Matching a chosen effective electron mass within a set of crystals of four elements

We want to find, among 9 crystals of four elements, one with an effective electron mass of 0.67 mₑ give or take 0.02 mₑ. Each candidate is calculated in turn using VASP 6.6.1 with HSE06. We started from structures that had been relaxed with r2SCAN.

From earlier calculations, the band gap of every candidate is already known:

| candidate | structure | band gap (eV) |
|---|---|---|
| BaHfAs2O8 | P-3m1 | 5.775 |
| Ca3HfTiO7 | I4mm | 3.251 |
| Na2BiSbO4 | C2 | 2.027 |
| MgAg2GeSe4 | I-4 | 1.580 |
| Zn2BeSeS2 | P3m1 | 3.161 |
| GaIn2As2P | I-4m2 | 0.867 |
| HfSi2GeO8 | Pm | 3.715 |
| BaHfSb2O8 | P-3m1 | 4.259 |
| Al6SbAs3P2 | P3m1 | 1.131 |

The search draws on a trend seen in earlier results for crystals of four elements: a larger band gap mostly comes with a larger effective electron mass.

We start with Al6SbAs3P2, which gives 0.39 mₑ.

We need to go up, so we try Ca3HfTiO7, whose band gap of 3.251 eV is larger. The calculation gives 0.67 mₑ.

The result lies within the tolerance, which makes this crystal the answer.